# A screen of crystals that contain hafnium for a chosen shear modulus

Calculations with PET-OMat-S in UPET 0.3.1, performed for one candidate at a time, were used to find which of 12 crystals that contain hafnium has a shear modulus of 61.5 GPa, within 4.0 GPa.

Values of the formation energy from earlier calculations are available for all candidates and are collected in the table below.

| candidate | formation energy (eV/atom) |
|---|---|
| HfTaSi (P3_212) | -0.3050 |
| Sc2ZrHf5N2 (Amm2) | -0.7223 |
| Hf4TlSn2 (Cmmm) | 0.0061 |
| Hf5P4C (I4/m) | -1.1525 |
| Zr2HfSi3N8 (P1) | -1.1756 |
| Zr3Hf2NbN6 (P3m1) | -1.6454 |
| YHfNbAl (Pmm2) | 0.0072 |
| HfTiC2 (P4/mmm) | -0.8743 |
| Hf2TaNb2CN4 (Cm) | -1.2255 |
| Hf4GaN3 (P6_3/mmc) | -1.4867 |
| HfW5Si9 (Fmm2) | -0.2158 |
| Hf3TiMo8 (P-4m2) | -0.1154 |

Earlier results for crystals that contain hafnium show that those with a higher formation energy mostly have a lower shear modulus, and this trend guided the choice of candidates.

With HfTaSi as the first candidate, the shear modulus is 73.2 GPa. Next, Hf3TiMo8 was chosen for its higher formation energy of -0.1154 eV/atom, since the previous value was too high. It yields 59.7 GPa. Accordingly, this is the crystal being sought, found after two runs.